We calculate the lattice parameter a of Ba2ZrTiO6 (P4/mmm) with PBE in GPAW 26.7.0 at several values of the pressure, and stop when it reaches 5.727 Å within 0.008 Å. We restrict the search to 0, 4, 8 and 16 GPa, since the setup allows runs at these settings only.

We start at 0 GPa and get 5.821 Å. The result so far is too high. Since pressure usually shortens the lattice parameters, the search moves to 4 GPa, which gives 5.774 Å.

The last two runs define a straight line that meets the target at roughly 8.0 GPa. We take 8 GPa, the nearest available setting, and obtain 5.733 Å. The result matches 5.727 Å within the tolerance, and the search stops after three runs.

The next table summarizes all runs described above, in the order in which we carried them out.

| pressure (GPa) | a (Å) |
|---|---|
| 0 | 5.821 |
| 4 | 5.774 |
| 8 | 5.733 |